Share of Cu replaced by Ag as a handle on the lattice parameter b of Y2ScCu3O6 (C2/m)

Using r2SCAN in the unnamed plane-wave code, we vary the share of Cu replaced by Ag for Y2ScCu3O6 (C2/m) until its lattice parameter b comes to 10.278 Å, within 0.004 Å. Runs are possible only at the following settings: 0, 33.3, 66.7 and 100 %.

We start at 100 % and obtain 10.208 Å. Starting from an extreme setting gave a value that is too low. That leaves settings on one side only, and the next run, with 66.7 %, gives 10.233 Å. A linear estimate from the last two runs puts the target near 7 %. We run at 0 %, the closest setting available, and get 10.278 Å. This result is close enough to 10.278 Å, so we stop here.

All of the runs mentioned so far are collected below in the order they were made.

| share replaced (%) | b (Å) |
|---|---|
| 100 | 10.208 |
| 66.7 | 10.233 |
| 0 | 10.278 |